**Searching crystals of space group Fm-3m that contain fluorine for a given elastic constant C11**

The workflow calculates the elastic constant C11 of 9 crystals of space group Fm-3m that contain fluorine, one at a time. It stops when a result lies within 5.0 GPa of 29.4 GPa. The calculations use PET-MAD-S 1.6 in UPET. For each candidate, the mean nearest-neighbour distance is already known from earlier calculations. The table shows these values.

```
candidate	mean nearest-neighbour distance (Å)
Cs2SeBrF6	2.302
Cs2CdPbF6	2.457
Cs2TeBrF6	2.418
Cs2SBrF6	2.204
In2SnF6	2.219
CaSiF6	1.762
SrGeF6	1.876
Cs2SnF6	2.260
Rb2PbClF6	2.398
```

Earlier results cover crystals of space group Fm-3m that contain fluorine. They show that a larger mean nearest-neighbour distance mostly comes with a lower elastic constant C11. The workflow uses this to pick candidates. Candidate one is Cs2SBrF6. It yields 39.7 GPa. The value exceeds the target. A crystal with a larger mean nearest-neighbour distance is chosen next: Cs2SnF6, at 2.260 Å. It gives 43.6 GPa. The rule of thumb fails for Cs2SnF6, whose result moved away from the target. This shows that the mean nearest-neighbour distance does not explain everything. The search proceeds. Since the value is too high, the next crystal needs a larger mean nearest-neighbour distance. Cs2SeBrF6 has a mean nearest-neighbour distance of 2.302 Å. Its calculated value is 29.4 GPa. The target of 29.4 GPa is met by this crystal. The search stops after three runs.